**Selecting among crystals of space group P312 by density**

The question to be answered is which of 9 crystals of space group P312 has a density of 6.299 g/cm³, within 0.200 g/cm³. The density is calculated for one candidate at a time with SevenNet-0 in SevenNet. The mean atomic mass of each candidate is already known and is listed below.

| candidate | mean atomic mass (u) |
|---|---|
| TiGeO4 | 31 |
| InAg5AsO6 | 63 |
| SrMnTeO6 | 41 |
| Ta6CN2 | 125 |
| SrGeTeSe6 | 85 |
| SrGeTeS6 | 53 |
| MoSnPbO6 | 58 |
| Nb6CN2 | 66 |
| SrGeTeO6 | 43 |

Earlier results for crystals of space group P312 show that those with a higher mean atomic mass mostly have a higher density. This is used to guide the choice of the next candidate.

The first candidate is Ta6CN2, and its density is found to be 15.125 g/cm³. As the result is too high, MoSnPbO6 is taken next, its mean atomic mass of 58 u being lower. The calculation gives 6.313 g/cm³. This result is within the tolerance of the target, so the search among the crystals is complete.